The question was which of 15 crystals that contain silver had an elastic constant C12 of 114.06 GPa, within 4.00 GPa. I calculated the elastic constant C12 for one candidate at a time with PBEsol in Quantum ESPRESSO 7.5. Earlier calculations had given the formation energy for every candidate, listed below.

| candidate | formation energy (eV/atom) |
|---|---|
| CuAg3 (Cu3Au type) | 0.07 |
| LiAgPtSn (F-43m) | -0.44 |
| ScAg2 (I4/mmm) | -0.34 |
| LaAgF4 (R-3m) | -2.99 |
| Ca2AgSb (Heusler) | -0.70 |
| BaAgSF (P4/nmm) | -2.07 |
| MgCdAg2 (Heusler) | -0.19 |
| Al3Ag (P-6m2) | -0.04 |
| LiAg2Ge (Heusler) | -0.19 |
| YAgSe2 (P3m1) | -1.20 |
| RbAgS (P4/nmm) | -0.61 |
| AgRu (P4/mmm) | 0.67 |
| AlAgTe2 (P-4m2) | -0.25 |
| MgInAg2 (Heusler) | -0.19 |
| ZnAg2SnS4 (I-42m) | -0.39 |

In earlier results for crystals that contain silver, the elastic constant C12 was mostly higher when the formation energy was higher, which I used to pick the next candidate.

My first pick was RbAgS, with a result of 15.24 GPa.

The result fell short, so the next pick was AgRu, which has a higher formation energy (0.67 eV/atom). That gave 197.69 GPa.

A straight line through the last two results put the target at a formation energy of about 0.08 eV/atom. Of the crystals left, CuAg3 came nearest (0.07 eV/atom), and it gave 115.92 GPa.

That matched the target of 114.06 GPa within the tolerance, which made this crystal the answer.